We search among 12 crystals of space group I-4 for one whose elastic constant C13 equals 42.83 GPa to within 3.00 GPa. Each candidate is calculated in turn, using PBEsol in the unnamed plane-wave code. Each candidate's mean nearest-neighbour distance is available from earlier calculations, and the table that follows sets these values side by side.

```
candidate   mean nearest-neighbour distance (Å)
ZnCuAgGeS4                               2.2973
MgBePb2As4                               2.4139
Cd4HgTe5                                 2.8100
MgBeSi2As4                               2.3414
Mg2SiSnN4                                1.8849
AlAg2BS4                                 2.1176
AlGaCdSe4                                2.4427
GaAg2BS4                                 2.1201
HfZn4SiO8                                1.8301
HfZnCu2Se4                               2.4189
InAg2BS4                                 2.1461
Zn4BeSe5                                 2.3330
```

Among crystals of space group I-4, a larger mean nearest-neighbour distance has mostly gone together with a lower elastic constant C13 in earlier results, and the search uses this to decide which candidate to try. For the first candidate, Mg2SiSnN4, the elastic constant C13 is found to be 130.14 GPa. Being above the target, the result points toward a larger mean nearest-neighbour distance, so we calculate Cd4HgTe5 (2.8100 Å) and find 35.86 GPa. The result falls short of the target. We therefore choose AlGaCdSe4, with its smaller mean nearest-neighbour distance of 2.4427 Å, and the calculation gives 30.74 GPa. With AlGaCdSe4, the value moved away from the target rather than toward it. This shows that the mean nearest-neighbour distance is not the only factor, and the search goes on. Since the value lies below the target, we turn to a crystal with a smaller mean nearest-neighbour distance, namely Zn4BeSe5 with 2.3330 Å, and obtain 53.73 GPa. From the last two points, a straight line reaches the target at a mean nearest-neighbour distance of about 2.3850 Å. We therefore calculate MgBePb2As4, whose mean nearest-neighbour distance of 2.4139 Å is closest, and obtain 41.60 GPa. Because this result meets the target of 42.83 GPa within the tolerance, this crystal is the one the search was after.